One at a time, candidates from 14 crystals that contain chlorine are calculated with PBE in the unnamed plane-wave code, until one shows a band gap of 1.68 eV within 0.20 eV.

The candidates and their formation energy, as found in earlier calculations, are as follows.

| candidate | formation energy (eV/atom) |
|---|---|
| FeNiCl4 (Cmmm) | -0.6597 |
| Bi3Sb4Cl3 (C2/m) | -0.1684 |
| Ca2BrCl3 (P-6m2) | -2.2119 |
| KSn2Cl5 (I4/mcm) | -1.3068 |
| Cd2AgCCl (P4/mmm) | 0.2799 |
| CsTlPtBr3Cl3 (R3m) | -0.9938 |
| NaCl (rock salt) | -1.8472 |
| Pb2BrClF2 (P4mm) | -1.7588 |
| SiPb2N2Cl2 (C2/m) | -0.3695 |
| Ba3CaCl4F4 (I4mm) | -3.2504 |
| NaH2ClO (Cmcm) | -1.3475 |
| InClO (Fddd) | -1.0847 |
| Cs2Pb2I3Cl3 (P-4m2) | -1.3101 |
| SrPb2Cl6 (I4/mmm) | -1.4817 |

Among crystals that contain chlorine, a higher formation energy has mostly gone with a smaller band gap in earlier results, and the search uses this as a guide. First, Cd2AgCCl is calculated. Its band gap is 0.68 eV. Too low, so Bi3Sb4Cl3 is tried next, with a lower formation energy of -0.1684 eV/atom. Its result is 0.00 eV. With Bi3Sb4Cl3, the value moved the wrong way despite the rule of thumb, showing that the formation energy alone does not decide the outcome. The search continues from here. Since the value is too low, the search turns to a lower formation energy, choosing CsTlPtBr3Cl3 (-0.9938 eV/atom). It gives 1.61 eV. This crystal is the one that was looked for, so the search ends after three runs.